The thickness of a film with (11-20) faces giving Cd4As2S (P3m1) an electron affinity of 4.504 eV (within 0.050 eV) is sought. Each run uses PBEsol in Quantum ESPRESSO 7.5. Runs are available only at 4.4, 6.7, 8.9 and 11.1 Å.

Initial setting 4.4 Å, result 3.497 eV. Result of the first run is below the target. That run already sat at the limit of the range, so the search can only move one way. 6.7 Å gives 4.168 eV.

Continue further, to 8.9 Å: 4.269 eV. Right direction, not far enough. Next at 11.1 Å: 4.469 eV. This is within the tolerance around the target of 4.504 eV, so the search ends here after four runs.